**Crystals that contain indium: screening for a target density of states near the Fermi level**

Among 12 crystals that contain indium, a crystal with a density of states near the Fermi level of 0.42 states/eV per atom is sought, within a tolerance of 0.03 states/eV per atom. Each candidate is calculated in turn, with optB86b-vdW in VASP 6.6.1. The geometries were not relaxed in these calculations but taken from an earlier relaxation with r2SCAN.

The following table gives the known mean atomic mass of each candidate.

<table>
<tr><th>candidate</th><th>structure</th><th>mean atomic mass (u)</th></tr>
<tr><td>InH2F</td><td>P4/mmm</td><td>34.0</td></tr>
<tr><td>InBP2</td><td>P3m1</td><td>46.9</td></tr>
<tr><td>In3Sb2N</td><td>P3m1</td><td>100.3</td></tr>
<tr><td>AlIn2Sb2N</td><td>P3m1</td><td>85.7</td></tr>
<tr><td>InN</td><td>rock salt</td><td>64.4</td></tr>
<tr><td>Nb2InC</td><td>P6_3/mmc</td><td>78.2</td></tr>
<tr><td>TiInNi2</td><td>Heusler</td><td>70.0</td></tr>
<tr><td>InAgAu2</td><td>Amm2</td><td>154.2</td></tr>
<tr><td>Al3InSbN3</td><td>Pm</td><td>44.9</td></tr>
<tr><td>Nb6AlIn</td><td>Pm-3</td><td>87.4</td></tr>
<tr><td>InAg3</td><td>Cu3Au type</td><td>109.6</td></tr>
<tr><td>InCuAu2Sn4</td><td>P2/m</td><td>130.9</td></tr>
</table>

Among crystals that contain indium, a higher mean atomic mass has in earlier results mostly gone with a higher density of states near the Fermi level, and the selection is made accordingly.

1. Starting with Al3InSbN3, the result was 0.19 states/eV per atom.
2. The value lies below the target. The next calculation was for InN, which has a higher mean atomic mass (64.4 u), and the result was 0.02 states/eV per atom.
3. The rule of thumb did not hold for InN, whose result lies further from the target. The mean atomic mass alone is not decisive, so the search proceeds. As the value is too low, the search moved to a higher mean atomic mass, choosing InAg3 (109.6 u). The calculation gave 0.31 states/eV per atom.
4. Drawing a straight line through the previous two results pointed to a mean atomic mass of about 126.7 u. Among those left, InCuAu2Sn4 (130.9 u) was closest. Its result was 0.43 states/eV per atom.

The result matches the target of 0.42 states/eV per atom, so this is the crystal that was looked for. The search took four runs.